Calculations with MACE-MPA-0+D3(BJ) in MACE are used to establish the share of Al replaced by In that gives AlSiCN (P3m1) a lattice parameter c of 5.1266 Å, to within 0.0200 Å. No settings other than 0, 33.3, 66.7 and 100 % are available for runs.

At 100 %, a value of 5.4639 Å is obtained.

The first run was made at an extreme of the available settings, and the value obtained was too high. Only the settings on one side therefore remain, and 33.3 % is taken next. It gives 5.1233 Å.

The tolerance is met, and no further runs are needed. In all, two runs were made.